# Crystals that contain tin: selection by maximum atomic spin moment

Sought: a crystal, out of 11 crystals that contain tin, whose maximum atomic spin moment is within 0.20 μB of 6.96 μB. Method: PBE+U. Program: VASP. One candidate per run.

For each candidate, the volume per atom from earlier calculations is as follows.

| candidate | structure | volume per atom (Å³) |
|---|---|---|
| Mn4SiSnO8 | I-4m2 | 11.9 |
| GdCu5Sn | Pnma | 15.9 |
| Eu3Au4Sn4 | I-43m | 28.7 |
| CsCoSn3O8 | Cm | 14.1 |
| ZnNiSnO4 | Imma | 11.8 |
| V7SnO12 | P1 | 11.1 |
| SrCo2Sn2O8 | P1 | 17.2 |
| NaFeSn3O8 | Cm | 13.8 |
| Cr3Sn2O9 | Cc | 14.6 |
| Eu6Al22Sn | Fm-3m | 21.9 |
| Fe4Sn2O9F2 | C2/m | 13.6 |

Trend for crystals that contain tin from earlier results: larger volume per atom, mostly larger maximum atomic spin moment. The search follows this trend.

1. Run 1: Cr3Sn2O9, maximum atomic spin moment 2.94 μB.
2. Below target, so the next choice is Eu3Au4Sn4, with a larger volume per atom of 28.7 Å³. It yields 6.76 μB.

This meets the target within the tolerance, and the search among the crystals ends here.